I search 13 crystals that contain mercury for a Young's modulus of 38.74 GPa ± 1.00 GPa, calculating one candidate after another with SevenNet-l3i5 in SevenNet.

I start from the formation energies of the candidates, which earlier calculations provide:

```
candidate	formation energy (eV/atom)
MgCd2Hg3Se6 (P3m1)	-0.513
ZnHgSeS (R3m)	-0.437
MgHgO2 (P3m1)	-1.330
CdHg4Se5 (Imm2)	-0.294
Mn2HgTe2Se (P3m1)	-0.203
Mg3HgTeS3 (Cm)	-0.966
Ag2HgSnS4 (Ama2)	-0.237
Hg7SeS6 (R3m)	-0.146
Hg5Te4Se (I-4m2)	-0.176
MgHg2SeS2 (P3m1)	-0.537
GdCdHgPt (F-43m)	-0.557
Zn7HgSeS7 (Pm)	-0.698
Zn2Hg2Se3S (Pm)	-0.428
```

I rely on a trend from earlier results for crystals that contain mercury: those whose formation energy is higher mostly have a Young's modulus that is lower. Starting with Hg5Te4Se, I obtain 32.24 GPa. That is too low, so I turn to a crystal with a lower formation energy: CdHg4Se5, at -0.294 eV/atom. It gives 34.66 GPa. From a straight line through the two latest results, the target lies near a formation energy of -0.493 eV/atom. MgCd2Hg3Se6, with -0.513 eV/atom, is closest and gives 36.75 GPa. A linear estimate places the target at about -0.722 eV/atom in formation energy. Among the remaining crystals, Zn7HgSeS7 (-0.698 eV/atom) is nearest. Its result is 66.70 GPa. Fitting a straight line to the last two results gives a formation energy of about -0.525 eV/atom. The nearest candidate left is MgHg2SeS2, at -0.537 eV/atom, which gives 40.13 GPa. Outcome: no match. By my results and the rule guiding the search, the wanted formation energy lies between -0.537 eV/atom and -0.513 eV/atom. None of the candidates I have not yet tried falls inside those bounds. The closest was MgHg2SeS2, at 40.13 GPa.